To find which of 10 crystals of space group Cm has a band gap of 0.529 eV within 0.100 eV, I calculated the candidates one by one using the unnamed code at the HSE06 level.

Earlier calculations provide the following values of the volume per atom for the candidates.

```
candidate       volume per atom (Å³)
SiGe3C4                        11.44
ZnCdO2                         13.94
SiGe2Sn3N8                     11.15
In2BAsP2                       20.88
AlIn2AsP2                      24.62
ThZrTiO6                       13.72
In6Sb3PN2                      26.30
Sr2MgCd3Bi2Sb2                 31.54
Ga4SbAs3                       24.39
In6Bi2Sb3P                     34.39
```

For crystals of space group Cm, earlier results indicate that the band gap is mostly smaller where the volume per atom is larger. I chose the candidates accordingly. I began with ThZrTiO6, which gave 5.020 eV. The value was too high. In6Bi2Sb3P has a larger volume per atom (34.39 Å³) and gave 0.000 eV. From the last two results, a linear estimate pointed to a volume per atom of about 32.21 Å³. Among the remaining candidates, Sr2MgCd3Bi2Sb2 was closest, with 31.54 Å³, and its result was 0.583 eV. Its value matches the target of 0.529 eV within the tolerance, so this is the crystal I was looking for.